## Share of Nb replaced by W as a means of fixing the density of states near the Fermi level of NbO (Pm-3m)

The question is at which share of Nb replaced by W the density of states near the Fermi level of NbO (Pm-3m) comes to 0.502 states/eV per atom to within 0.005 states/eV per atom. It is answered by calculations with BEEF-vdW in VASP. Structural relaxation preceded these calculations and was done with r2SCAN. Calculations can be carried out at the following settings only: 0, 4.17, 8.33 and 16.67 %.

First setting: 8.33 %. Result: 0.459 states/eV per atom. With the result below the target and only one point available, a probe at 0 % follows and yields 0.409 states/eV per atom. On a linear estimate the target lies at about 15.5 %. Of the settings available, 16.67 % is nearest. It gives 0.502 states/eV per atom. The result agrees with the target of 0.502 states/eV per atom to within the tolerance, so the search is complete after three runs.